**Candidate search for a given density among crystals of space group P6_3/mmc**

Among 11 crystals of space group P6_3/mmc, one with a density of 13.2 g/cm³ ± 0.3 g/cm³ is sought. Each candidate is calculated in turn, using PBE in VASP 6.6.1. Known mean atomic mass for all candidates:

| candidate | mean atomic mass (u) |
|---|---|
| Be2S | 17 |
| Te3Se | 115 |
| Ga2P | 57 |
| GaAsSe3 | 76 |
| Hf3C | 137 |
| BiS3 | 76 |
| Ti2AlC | 34 |
| GaTlS3 | 74 |
| Mg7Te | 37 |
| Al3Ir | 68 |
| PbO | 112 |

For crystals of space group P6_3/mmc, earlier results indicate that mean atomic masses and densities mostly rise together. Candidates are chosen accordingly.

The first candidate is BiS3, with a density of 6.2 g/cm³. Below target. Hf3C, whose mean atomic mass is higher at 137 u, gives 13.3 g/cm³. This crystal is the one sought. Search complete.